# Finding the strain along [001] under uniaxial stress for a set density in AlCu (C2/m)

This entry finds the strain along [001] under uniaxial stress at which the density of AlCu (C2/m) reaches 5.496 g/cm³, within 0.005 g/cm³. Calculations with PET-MAD-S 1.6 in UPET supply each value. Runs are possible at -1.2, 0, +1.2 and +2.4 % only.

The first run, at +1.2 %, gives 5.457 g/cm³. The current value is too low. It is known that stretching a crystal usually lowers its density. This points the search to 0 %, and the run there gives 5.493 g/cm³. With this result inside the tolerance, the search concludes after two runs.